Finding the strain along [100] under uniaxial stress that gives YSc4GaN6 (P2/m) a set volume per atom

The task: find the strain along [100] under uniaxial stress that gives YSc4GaN6 (P2/m) a volume per atom of 11.852 Å³, within 0.020 Å³. We calculate with r2SCAN in VASP. We restrict the search to the settings we can compute, which are 0, +1.5, +3 and +4.5 %.

We start at +3 %. The result is 11.960 Å³. Physics points the way here: stretching a crystal usually gives it more volume. With the value too high, we pick 0 %. The result is 11.742 Å³.

The last two runs give a linear estimate of about +1.5 %. We choose +1.5 %, the closest setting, and find 11.848 Å³. The result is within the tolerance, so no further run is needed.